## Screening crystals of space group P4/mmm that contain silver for a set Debye temperature

The task: find, among 9 crystals of space group P4/mmm that contain silver, a crystal whose Debye temperature comes within 7 K of 415 K. MACE computes one candidate after the other with MACE-MPA-0. The following table collects the mean nearest-neighbour distance of each candidate, as known from earlier calculations.

```
candidate  mean nearest-neighbour distance (Å)
AlCuAg2                                 2.7912
AlAg                                    2.8586
InAg6Sn                                 2.9982
Zn2AgAu                                 2.7681
TaCo2Ag                                 2.6253
TiCo2Ag                                 2.6054
InNiCuAg                                2.7021
BaYAg2O5                                2.2387
NiCu2Ag                                 2.6368
```

Earlier data on crystals of space group P4/mmm that contain silver suggest that the mean nearest-neighbour distance and the Debye temperature move apart: a larger mean nearest-neighbour distance mostly comes with a lower Debye temperature. The choice of candidates follows this. For AlCuAg2, the first candidate, the calculation returns 272 K. The result falls short. The next candidate, TiCo2Ag, has a smaller mean nearest-neighbour distance of 2.6054 Å and yields 417 K. This crystal fits the target, and the search finishes after two runs.